Calculations with r2SCAN in the unnamed plane-wave code were used to find which of 14 crystals that contain arsenic has a minimum direct gap of 1.802 eV, within 0.100 eV. We calculated one candidate at a time. For each candidate, the mean nearest-neighbour distance has been calculated previously. The values are collected below.

| candidate | mean nearest-neighbour distance (Å) |
|---|---|
| Ga7As5P2 (R3m) | 2.411 |
| AlAsO4 (I-4) | 1.686 |
| In7As5P2 (R3m) | 2.606 |
| Al2InAs3 (Imm2) | 2.481 |
| AlGaAsP (Cm) | 2.389 |
| Al4GaAs5 (I-4) | 2.457 |
| Al5As4P (Imm2) | 2.425 |
| Ga2InAs3 (I-4m2) | 2.495 |
| Ba3B2As4 (P2_12_12_1) | 2.319 |
| AlGaInAs3 (P6_3mc) | 2.487 |
| Ba2ZnAsN (P2_1/m) | 2.356 |
| In4SbAsP2 (I-42m) | 2.623 |
| AlIn5As6 (Cm) | 2.578 |
| LiWAsO6 (Imma) | 1.902 |

The search is guided by a trend seen in earlier results for crystals that contain arsenic. In these, a larger mean nearest-neighbour distance is mostly accompanied by a smaller minimum direct gap.

The first candidate was In7As5P2, with a minimum direct gap of 0.287 eV. With the result below the target, we turned to Ba3B2As4, whose mean nearest-neighbour distance of 2.319 Å is smaller. It yielded 1.815 eV. It is therefore the crystal that was looked for. The search required two runs.